Which biaxial strain in the (0001) plane gives AlGa2InO6 (R3) the required in-plane stress

The task is to find the biaxial strain in the (0001) plane at which the in-plane stress of AlGa2InO6 (R3) reaches 3.3 GPa, within 0.4 GPa. MACE-MPA-0 calculations in MACE 0.3.16 provide the answer. The available runs cover -1, -0.5, +0.5 and +1 % and no settings in between.

At -0.5 %, the first run yields -2.0 GPa. The current result is too low, and more stretching needs more tensile stress. The search therefore tries +0.5 % next and obtains 2.1 GPa.

From the last two runs, a linear estimate gives about +0.79 %. The closest setting is +1 %, and it gives 4.1 GPa. This search ends without a qualifying setting. The neighbouring settings +0.5 % and +1 % bracket the target of 3.3 GPa, and neither falls within the tolerance. The closest result belongs to +1 %, at 4.1 GPa. Linear interpolation between the two results gives about +0.80 % for the target.

For reference, the table lists each run described above in order of execution.

| strain (%) | in-plane stress (GPa) |
|---|---|
| -0.5 | -2.0 |
| 0.5 | 2.1 |
| 1 | 4.1 |